### Searching crystals of four elements for a wanted maximum instantaneous d-shell moment

Task: among 10 crystals of four elements, find one with a maximum instantaneous d-shell moment of 1.860 μB, within 0.080 μB. Each candidate is calculated separately with PBEsol+DMFT in w2dynamics. The crystal structures were relaxed beforehand with HSE06, a different method from the one used for these values. The calculations assume a paramagnet at 600 K.

Known from earlier calculations, the maximum lasting d-shell moment of each candidate is given in the following table.

```
candidate    structure  max. lasting moment of a d shell (μB)
ZrMnIrGe         F-43m                                    0.3
La2TaNbS8           C2                                    0.1
Ba2AlRuO6        Fm-3m                                    2.3
SrMnWO6           P312                                    2.9
MnCu2SiS4       Pmn2_1                                    4.8
Ba2CuP2O8         C2/m                                    0.9
Ba2ScRuO6        Fm-3m                                    2.3
Rh3IrSb4Se4         R3                                    0.0
La2MnCdO6          R-3                                    3.0
Sr2ScRuO6         C2/m                                    2.3
```

For crystals of four elements, the maximum lasting d-shell moment and the maximum instantaneous d-shell moment mostly rise together in earlier results, with a larger maximum lasting d-shell moment going with a larger maximum instantaneous d-shell moment. The choice below follows this.

Starting with MnCu2SiS4, the result is 4.813 μB.

That is too high, so the next candidate should have a smaller maximum lasting d-shell moment: ZrMnIrGe, with 0.3 μB. It gives 1.841 μB.

So ZrMnIrGe is the answer, with 1.841 μB, found after two runs.